# Finding the pressure that gives Cd3Br4F2 (I4/mmm) a chosen minimum direct gap

At which pressure does the minimum direct gap of Cd3Br4F2 (I4/mmm) reach 1.67 eV, within 0.02 eV? Calculations with PBE in CP2K answer this. Runs can be made at 0, 1.5, 3 and 4.5 GPa only.

A first calculation at 4.5 GPa yields 2.04 eV. A result that is too high at an extreme setting leaves settings on one side only. The search therefore continued with 3 GPa. This run gave 1.98 eV. The last step went the right way but not far enough. The next run is at 0 GPa, further on. It gives 1.67 eV. The value is within the tolerance of the target, so the search stopped.